A search among crystals of the CsCl type for a prescribed lattice parameter a

The question addressed is which of 17 crystals of the CsCl type reaches a lattice parameter a of 3.216 Å, within 0.040 Å. The lattice parameter a is obtained candidate by candidate from CHGNet 0.3.0 calculations in the chgnet package. The mean atomic mass of each candidate is already known and is listed below.

| candidate | mean atomic mass (u) |
|---|---|
| LaHg | 169.8 |
| LiIn | 60.9 |
| AlNi | 42.8 |
| MnAl | 41.0 |
| ZrCo | 75.1 |
| ZnNi | 62.0 |
| CaHg | 120.3 |
| HfIn | 146.7 |
| VMn | 52.9 |
| AlRu | 64.0 |
| MnNi | 56.8 |
| ZrAl | 59.1 |
| AlRh | 64.9 |
| GdZn | 111.3 |
| LiPb | 107.1 |
| TiCo | 53.4 |
| HfCo | 118.7 |

Among crystals of the CsCl type, a higher mean atomic mass has in earlier results mostly gone with a larger lattice parameter a, and the selection is guided accordingly. The search begins with ZnNi, which gives 2.889 Å. Since the result is too low, the search moves to a higher mean atomic mass. The candidate GdZn, whose mean atomic mass is 111.3 u, gives 3.618 Å. A linear estimate from the two latest results gives a mean atomic mass of approximately 84.1 u. Of the candidates not yet calculated, ZrCo lies nearest at 75.1 u, and it yields 3.194 Å. The search among the crystals is therefore complete, with this crystal meeting the target of 3.216 Å.